With HSE03 in VASP 6.6.1, the ionisation energy of 15 films that contain antimony is calculated in turn to find one within 0.030 eV of 5.139 eV. All structures had first been relaxed, using PBE. The table lists the band gap of each candidate from earlier calculations.

| candidate | crystal structure | film | band gap (eV) |
|---|---|---|---|
| InSb(110) | zinc blende | 14.1 Å | 0.8 |
| AlIn2Sb2As(11-20) | P3m1 | 9.0 Å | 1.3 |
| GaIn2SbAs2(010) | Imm2 | 19.6 Å | 0.7 |
| Ga3Sb2As(100) | Imm2 | 8.6 Å | 1.2 |
| AlGa2SbP2(11-20) | P3m1 | 4.1 Å | 2.3 |
| In3Sb2As(100) | I-4m2 | 6.9 Å | 0.7 |
| Al2In2SbP3(11-20) | – | 8 Å, Sb at the surface | 1.8 |
| Ba3Cd2Sb4(010) | C2/m | 9.9 Å | 0.2 |
| GaInSb2(11-20) | P3m1 | 4.5 Å | 1.8 |
| GaSb(110) | zinc blende | 6.6 Å | 0.5 |
| AlBSbAs(11-20) | R3m | 7.8 Å | 1.1 |
| Ga2SbP(110) | Pmn2_1 | 10.7 Å | 1.3 |
| AlInSbAs(11-20) | R3m | 8.8 Å | 1.4 |
| B2SbP(11-20) | P3m1 | 3.5 Å | 1.3 |
| Sb4Te3Se3(010) | C2/m | 8.3 Å | 1.5 |

The choice is guided by earlier results for films that contain antimony: where the band gap is larger, the ionisation energy is mostly higher as well.

First comes In3Sb2As(100), which gives 4.904 eV. Too low. Moving to a larger band gap, the next candidate is InSb(110) (0.8 eV), which yields 4.795 eV. The result for InSb(110) moved away from the target, against the rule of thumb, so the band gap is not all that counts. The search goes on. I need a higher value, so I go to a crystal with a larger band gap. For Ga3Sb2As(100), with 1.2 eV, I get 4.959 eV. Linear estimate from the last two results: a band gap of about 1.6 eV. Next is Sb4Te3Se3(010), nearest at 1.5 eV, giving 5.396 eV. This is above the target. A candidate with a smaller band gap should help, and Ga2SbP(110) has one, at 1.3 eV. Its result is 5.134 eV. The search therefore ends here with the crystal sought.